We want to know the biaxial strain in the (0001) plane at which GaInN2 (P3m1) has an elastic constant C11 of 264.8 GPa, to within 2.0 GPa. The runs below were done with PBEsol in Quantum ESPRESSO 7.5. Calculations are available only at the following settings: -1.2, 0, +1.2 and +2.4 %.

We start at 0 %, which gives 250.6 GPa. Too low. Since one point says nothing about the direction, we make a second run at +2.4 %, which gives 223.1 GPa. A straight line through the last two runs reaches the target at about -1.2 %. The nearest setting available is -1.2 %, which gives 264.2 GPa. With this result the target of 264.8 GPa is met, and the search ends.